This part asks at which strain along [100] under uniaxial stress the minimum direct gap of Mg3ZnSe2S2 (I4/mmm) comes to 1.935 eV, with a tolerance of 0.005 eV. To answer this, calculations were run with HSE06@PBE in GPAW. A separate method, PBE, was used to relax the crystal structures before these calculations were made. No settings other than 0, +0.75, +1.5 and +2.25 % can be used in the calculations.

The value at 0 %, the first setting tried, is 2.025 eV. Since the first result was too high and it came from the setting at the very end of the range, the search had to move in the only direction left. This led to +0.75 %, which gave 2.017 eV.

Since the last step was in the right direction but too small, the next run is made at +2.25 %. The value there is 1.934 eV. This meets the target of 1.935 eV within the tolerance, and the search ends.

Below, the runs are shown together in one table, in the same order as they were carried out.

```
strain (%)	minimum direct gap (eV)
0	2.025
0.75	2.017
2.25	1.934
```